A target density of 6.941 g/cm³, with a tolerance of 0.010 g/cm³, is set for HgPbTe2 (R3m). The required biaxial strain in the (0001) plane is located by calculations with r2SCAN+D3(BJ) in VASP 6.6.1. No settings other than 0, +1.2, +2.4 and +3.6 % can be used for runs.

The initial calculation is performed at 0 % and yields 7.196 g/cm³. The value obtained so far is too high. Since stretching a crystal usually lowers its density, +1.2 % was run next, and 7.106 g/cm³ was obtained. A straight-line estimate through the last two points gives about +3.4 %. The nearest available setting is +3.6 %, and it yields 6.946 g/cm³. This lies within the tolerance of the target, and the search is stopped here.

The table below lists every run described above, in the order performed.

| strain (%) | density (g/cm³) |
|---|---|
| 0 | 7.196 |
| 1.2 | 7.106 |
| 3.6 | 6.946 |